The question was which of 14 crystals of space group P3m1 had an elastic constant C11 of 396.5 GPa, within 10.0 GPa. The elastic constant C11 was calculated for one candidate at a time with PBE in the unnamed plane-wave code. Earlier calculations had given the mean nearest-neighbour distance for each candidate, listed in the table below.

| candidate | mean nearest-neighbour distance (Å) |
|---|---|
| TiSiC2 | 1.946 |
| AlIn2AsP2 | 2.499 |
| Si2Ge | 2.393 |
| Si2Sn | 2.490 |
| InB3N4 | 1.609 |
| Si2Pb | 2.530 |
| ZnCuS2 | 2.301 |
| Be2CdHgS4 | 2.222 |
| Y2AlGaN4 | 2.018 |
| Ga2CO | 1.990 |
| NbSiC2 | 1.975 |
| Ca2CdHgS4 | 2.616 |
| Al2B2AsPN2 | 1.790 |
| AlGaInAs3 | 2.512 |

Among crystals of space group P3m1, a larger mean nearest-neighbour distance had mostly gone with a lower elastic constant C11 in earlier results. The choice was guided by this. For the first candidate, Be2CdHgS4, the result was 86.4 GPa. Too low. The search moved to a smaller mean nearest-neighbour distance and chose InB3N4, at 1.609 Å, which gave 399.0 GPa. This was the crystal sought, and the search ended after two runs.